To find which of 13 crystals that contain lithium reaches a Young's modulus of 27.4 GPa to within 6.0 GPa, candidates were calculated in turn using PBE as implemented in VASP 6.6.1.

Values of the mean nearest-neighbour distance from earlier calculations are available for all candidates and are given in the table.

| candidate | structure | mean nearest-neighbour distance (Å) |
|---|---|---|
| LiNi3H4 | Pm-3m | 1.85 |
| Li3N | P6/mmm | 2.02 |
| LiZnN | P-43m | 2.16 |
| LiNiIO6 | P312 | 1.94 |
| Li6MnCl8 | Fm-3m | 2.56 |
| Li2LaCd | Heusler | 3.12 |
| CsLiCrO4 | F-43m | 1.95 |
| Na2LiGa3Se3S3 | P31m | 2.61 |
| LiCd2Ru | Heusler | 2.81 |
| LiPSe2 | C2/m | 2.41 |
| LiMgOs2O6 | R32 | 1.96 |
| Cs2Li2Br3Cl | P4mm | 2.80 |
| Li2MnCoP2 | P-4m2 | 2.35 |

The choice was guided by earlier results for crystals that contain lithium, in which a larger mean nearest-neighbour distance usually accompanied a lower Young's modulus.

A calculation for CsLiCrO4, the first candidate, yields 33.8 GPa.

Since the value exceeds the target, the next candidate is Li3N, whose mean nearest-neighbour distance is larger at 2.02 Å. Its result is 85.5 GPa.

Against the general tendency, Li3N lies further from the target, indicating that other factors besides the mean nearest-neighbour distance play a part. As the value is above the target, LiPSe2 is chosen next for its larger mean nearest-neighbour distance of 2.41 Å, and it gives 30.0 GPa.

Its result meets the target of 27.4 GPa within the tolerance, which identifies it as the crystal sought.